# A crystal with the wanted work function among films that contain nickel

Task: among 11 films that contain nickel, locate one whose work function lies within 0.040 eV of 4.413 eV. Each candidate gets its own RPBE calculation in SIESTA 5.4.2.

Earlier calculations give the mean nearest-neighbour distance for each candidate, listed in the table below.

| candidate | crystal structure | film | mean nearest-neighbour distance (Å) |
|---|---|---|---|
| Al3Fe2Ni5(110) | – | 10 Å, Fe at the surface | 2.464 |
| Al3In2Ni5(110) | – | 10 Å, In at the surface | 2.478 |
| Al3Ni5Sn2(110) | – | 10 Å, Sn at the surface | 2.479 |
| InNi2Sb(100) | Pmn2_1 | 7.6 Å | 2.588 |
| Zn2NiPt(110) | – | 9 Å, Ni at the surface | 2.558 |
| CoNi3Si3Ge(100) | – | 8 Å, Ge at the surface | 2.310 |
| TiNiSi2(001) | Pmmn | 9.7 Å | 2.398 |
| NiCu4Ag(010) | Cm | 5.5 Å | 2.563 |
| NiPdSi2(010) | – | 11 Å, Si at the surface | 2.363 |
| CoNi3Si4(100) | – | 8 Å, Si at the surface | 2.311 |
| NiSi(100) | Pnma | 5.1 Å | 2.312 |

Among films that contain nickel, a larger mean nearest-neighbour distance mostly goes with a smaller work function, according to earlier results. The search uses this to pick candidates.

We start with CoNi3Si3Ge(100) and get 4.637 eV. Since the value is too high, we try NiPdSi2(010), which has a larger mean nearest-neighbour distance (2.363 Å). Result: 4.489 eV. A straight line through the last two results puts the target at a mean nearest-neighbour distance of about 2.390 Å. Of the candidates left, TiNiSi2(001) comes nearest (2.398 Å) and gives 3.249 eV. The search stops here after three runs. The results so far and the search rule put the wanted mean nearest-neighbour distance between 2.363 Å and 2.398 Å, but none of the untried candidates falls in that range. The closest result is 4.489 eV for NiPdSi2(010).